**Search among crystals that contain gallium for a given minimum direct gap**

Target: a minimum direct gap of 0.358 eV, within 0.040 eV. Candidates: 10 crystals that contain gallium. Method: optB88-vdW in SIESTA, one candidate at a time. Before these calculations, all structures had been relaxed with PBE+D3(BJ).

The mean atomic mass is already known for each candidate:

```
candidate    structure  mean atomic mass (u)
Ga2SeS            P3m1                  62.6
GaInSeS           P3m1                  73.9
GaB3PN3           Pmm2                  21.9
GaInSeS          P-6m2                  73.9
GaInSe2         P6_3mc                  85.6
GaSb3Te3Se3       P3m1                 105.5
Ga3InTe4          P3m1                 104.3
Ga8Te2Se3S3       P3m1                  71.6
GaInTeSe          P3m1                  97.8
GaInSeS            R3m                  73.9
```

Earlier results for crystals that contain gallium show that those with a higher mean atomic mass mostly have a smaller minimum direct gap. This guides the choice. First candidate: GaB3PN3. Result: 1.734 eV. Above the target, so we move to a higher mean atomic mass. GaInSe2 has 85.6 u and gives 0.370 eV. This is the one that was looked for. The search stops after two runs.